**Setting the biaxial strain in the (100) plane to reach a wanted density for HfSnO4 (Pmma)**

Here is a search problem. For HfSnO4 (Pmma), at which biaxial strain in the (100) plane does the density come to 5.12 g/cm³ within 0.01 g/cm³? The runs use r2SCAN in the unnamed plane-wave code. Keep in mind that results can be obtained for -4.5, -3, -1.5 and 0 % only, so those are the settings we can check.

As a starting point we take 0 %, which gives 4.92 g/cm³.

The current value is too low, and stretching a crystal usually lowers its density. Both together point to -1.5 % as the next setting. Running it gives 5.02 g/cm³.

A linear estimate from the last two runs puts the target at roughly -3.0 %. The nearest setting we can use is -3 %, which gives 5.12 g/cm³.

We are within the tolerance now, and the search stops.

The runs described above are summarised below, from first to last.

```json
[
  {"strain (%)": 0, "density (g/cm³)": 4.92},
  {"strain (%)": -1.5, "density (g/cm³)": 5.02},
  {"strain (%)": -3, "density (g/cm³)": 5.12}
]
```